Which of 9 crystals that contain yttrium has a mean nearest-neighbour distance of 2.13 Å, within 0.03 Å? The mean nearest-neighbour distance is calculated for one candidate at a time with rSCAN in VASP.

The mean atomic mass of each candidate is already known:

```json
[
  {"candidate": "YB12", "structure": "Fm-3m", "mean atomic mass (u)": 16.82},
  {"candidate": "Y2Al8Co", "structure": "P4/mmm", "mean atomic mass (u)": 41.15},
  {"candidate": "YCd", "structure": "CsCl type", "mean atomic mass (u)": 100.66},
  {"candidate": "YAl2N3", "structure": "P-3m1", "mean atomic mass (u)": 30.82},
  {"candidate": "YZn2Cu", "structure": "Heusler", "mean atomic mass (u)": 70.80},
  {"candidate": "Y2ScInN4", "structure": "P2/m", "mean atomic mass (u)": 49.20},
  {"candidate": "YNi2Rh3", "structure": "Cmmm", "mean atomic mass (u)": 85.84},
  {"candidate": "YNi5", "structure": "P6/mmm", "mean atomic mass (u)": 63.73},
  {"candidate": "LiY2Si2", "structure": "P4/mbm", "mean atomic mass (u)": 48.18}
]
```

For crystals that contain yttrium, earlier results link mean atomic mass and mean nearest-neighbour distance. A higher mean atomic mass usually comes with a larger mean nearest-neighbour distance. The next candidate is chosen on this basis.

The search starts with YZn2Cu. The result is 2.80 Å.

That is too high. The next candidate has a lower mean atomic mass. It is YB12, at 16.82 u, and it gives 1.80 Å.

A linear estimate from the last two results gives a mean atomic mass of about 34.63 u. The nearest remaining candidate is YAl2N3, with 30.82 u. Its result is 2.14 Å.

This is the crystal sought. The search took three runs.